# Finding a crystal with a chosen band gap among crystals that contain beryllium

The task is to find, among 11 crystals that contain beryllium, a crystal whose band gap is 2.6 eV within 0.2 eV. The calculations use PBEsol in Quantum ESPRESSO 7.5. They are done one candidate at a time. The mean nearest-neighbour distance of every candidate is known from earlier calculations. Here they are.

| candidate | mean nearest-neighbour distance (Å) |
|---|---|
| RbNaBeF4 (P6_3) | 1.835 |
| Zn2BeS3 (Imm2) | 2.171 |
| Zn3BeSe4 (P-43m) | 2.320 |
| BeSe (P4_2/mnm) | 2.202 |
| Be4SO3 (Imma) | 1.695 |
| Zn2BeS3 (P3m1) | 2.203 |
| Be4GaRe (F-43m) | 2.271 |
| ZnBeTe2 (P-4m2) | 2.495 |
| BeO (wurtzite) | 1.645 |
| LiBeAs (P4/nmm) | 2.423 |
| KBe2BO3F2 (R-3c) | 1.593 |

We know something from earlier results. In crystals that contain beryllium, the band gap is mostly smaller when the mean nearest-neighbour distance is larger. The search uses this. Starting with RbNaBeF4, we obtain 6.3 eV. Too high. The next choice is Zn3BeSe4, whose mean nearest-neighbour distance is larger, at 2.320 Å. Its result is 1.9 eV. Drawing a straight line through the last two results gives about 2.243 Å for the mean nearest-neighbour distance. Of those left, Be4GaRe (2.271 Å) is nearest: 0.0 eV. The result for Be4GaRe moved away from the target, against the rule of thumb. So the mean nearest-neighbour distance is not all that counts. The search continues. We are below the target. We pick a crystal with a smaller mean nearest-neighbour distance. That is Zn2BeS3 (Imm2), with 2.171 Å, and it gives 2.9 eV. The linear estimate from the last two results is a mean nearest-neighbour distance of about 2.181 Å. Among the remaining candidates, BeSe is nearest, with 2.202 Å. The result is 2.7 eV. That crystal meets the target of 2.6 eV. The search ends after five runs.